# Matching a wanted effective hole mass within crystals of four elements

Which of 12 crystals of four elements has an effective hole mass of 0.39 mₑ, within 0.04 mₑ? The effective hole mass is calculated for one candidate at a time with PBEsol in PySCF 2.15.1. Before these calculations, the structures had been relaxed with a different method, r2SCAN.

Earlier calculations provide the band gap for every candidate, as shown in the following table.

\begin{tabular}{lr}
\hline
candidate & band gap (eV) \\
\hline
CsGeI2Br (P4/mmm) & 0.395 \\
CsCaIBr2 (P4/mmm) & 4.003 \\
SiGe4SnN8 (Pm) & 1.983 \\
CsPbI2Br (P4/mmm) & 1.186 \\
GaB2PN2 (P3m1) & 0.695 \\
Sr2HfGeO6 (Fm-3m) & 4.472 \\
Sr2HfPbO6 (Fm-3m) & 2.608 \\
ZnPbSeS (P3m1) & 0.458 \\
CsPbBrCl2 (P4/mmm) & 1.457 \\
ZnCdSeS (P3m1) & 0.622 \\
Al2BAsP2 (I-4m2) & 0.612 \\
InB2PN2 (P3m1) & 0.339 \\
\hline
\end{tabular}

Earlier results for crystals of four elements show that those with a larger band gap mostly have a larger effective hole mass. The next candidate is chosen with this in mind.

1. The first crystal to be calculated is Al2BAsP2, and the result is 0.29 mₑ.
2. The last result falls short of the target, so GaB2PN2 is calculated next, with a larger band gap of 0.695 eV. It gives 0.37 mₑ.

The search is complete after two runs, because this crystal matches the target within the tolerance.